At what biaxial strain in the (0001) plane does the density of GaAlN2 (P3m1) reach 4.86 g/cm³, to within 0.01 g/cm³? Calculations with r2SCAN in VASP answer the question. The calculations can only be run at a fixed set of settings, however: -1.6, -0.8, 0, +0.8 and +1.6 %.

At 0 %, the starting point, the result is 4.75 g/cm³.

So far the value is too low. Since stretching a crystal usually lowers its density, the next setting to try is -1.6 %, which gives 4.86 g/cm³.

With 4.86 g/cm³ at -1.6 %, the target is met, after two runs in all.